Finding the strain along [1-100] under uniaxial stress at which Mg2TiSiO6 (R3) reaches a target volume per atom

At what strain along [1-100] under uniaxial stress does Mg2TiSiO6 (R3) reach a volume per atom of 9.94 Å³, within 0.01 Å³? Calculations with RPBE in SIESTA can answer that, as follows. Of all the settings one might want, only -3, -2, -1 and 0 % can actually be computed.

The first run, at 0 %, gives 10.08 Å³. Here it helps to recall that stretching a crystal usually gives it more volume. The value is currently too high, so the next run uses -2 % and gives 9.98 Å³.

A linear estimate based on the last two runs suggests -2.8 %. The closest setting is -3 %, and the calculation there gives 9.94 Å³. That is within tolerance of the target, so the search stops here.